Problem: at which strain along [0001] under uniaxial stress does the mean nearest-neighbour distance of ZrSn3S8 (R-3m) reach 2.6162 Å, within 0.0004 Å? I answer this with RPBE calculations in SIESTA. Runs are only possible at -3, -2, -1 and 0 %.

Starting at −3 %, I get 2.6130 Å. −2 % is the next setting I try, because the value is too low and stretching a crystal usually moves its atoms apart. It yields 2.6162 Å. The result lies within the tolerance, and I end the search.